Which of 12 crystals with the cubic perovskite structure that contain fluorine has a bulk modulus of 58.9 GPa, within 2.0 GPa? We calculate the bulk modulus for one candidate at a time, with PET-MAD-S 1.6 in UPET. Earlier calculations have already provided the mean nearest-neighbour distance of every candidate:

```
candidate,mean nearest-neighbour distance (Å)
MgAgF3,2.115
CsCdF3,2.422
RbMgF3,2.196
KMgF3,2.152
BaNaF3,2.275
KBaF3,2.521
CsMgF3,2.269
NaMgF3,2.104
MgAuF3,2.132
CsSnF3,2.560
CsHgF3,2.483
CsZnF3,2.281
```

Earlier results for crystals with the cubic perovskite structure that contain fluorine show that those with a larger mean nearest-neighbour distance mostly have a lower bulk modulus. This guides the choice.

Run 1, CsSnF3: 49.5 GPa. Too low. We move to a smaller mean nearest-neighbour distance and take CsHgF3 (2.483 Å), which gives 57.7 GPa. This crystal is therefore the one looked for. Search complete after two runs.